Aim: to find which of 11 crystals of space group Cm has a bulk modulus of 163 GPa, within 5 GPa. The bulk modulus is calculated with SevenNet-0 in SevenNet, one candidate at a time. Values of mean nearest-neighbour distance from earlier calculations are given for all candidates in the table below.

| candidate | mean nearest-neighbour distance (Å) |
|---|---|
| MgZn2Cd2O5 | 2.0430 |
| YSc2In2N5 | 2.2864 |
| Al3GaIn2P3N3 | 2.0840 |
| Al2Ga2SiO8 | 1.8101 |
| MgZn5O6 | 1.9981 |
| MgIn2Cd2SiO8 | 1.9770 |
| LaGdY10 | 3.5780 |
| Mg4TeSe3 | 2.6259 |
| Ni3Sn3Bi | 2.6341 |
| NbSi7C8 | 1.9015 |
| Mg2Zn2CdO5 | 2.0168 |

For crystals of space group Cm, previous results show that the bulk modulus is mostly lower where the mean nearest-neighbour distance is larger. The next candidate is chosen with this in mind.

LaGdY10 is calculated first, giving a bulk modulus of 36 GPa.

The result falls short of the target. The next candidate therefore has a smaller mean nearest-neighbour distance: YSc2In2N5 (2.2864 Å), which gives 161 GPa.

This crystal is therefore the one sought, and no further candidates are examined.